Target: a volume per atom of 21.8 Å³, within 0.9 Å³, among 13 crystals of space group R3m. Each candidate is calculated in turn using PET-OMat-S in UPET.

The table gives the known mean atomic mass for every candidate.

| candidate | mean atomic mass (u) |
|---|---|
| Cd4Te3Se | 113.9 |
| Al5B2N7 | 18.2 |
| Mg2SeS | 39.9 |
| GaIn3As2P2 | 78.2 |
| Co3Cu3Sn2 | 75.6 |
| InAuSb2 | 138.8 |
| Zr2Ge3Sn2C | 81.2 |
| AlGaB3N5 | 19.9 |
| AlGaAsP | 50.7 |
| V2MnCoSb2 | 76.5 |
| CuGeTeS | 74.0 |
| AlCdAsSe | 73.3 |
| ZnHgSeS | 94.3 |

The choice is guided by earlier results for crystals of space group R3m: where the mean atomic mass is higher, the volume per atom is mostly larger too.

Candidate one is Cd4Te3Se: 34.7 Å³.

That is too high. The next candidate has a lower mean atomic mass: AlGaAsP (50.7 u), which gives 22.2 Å³.

Close enough to 21.8 Å³, so this crystal is the one looked for.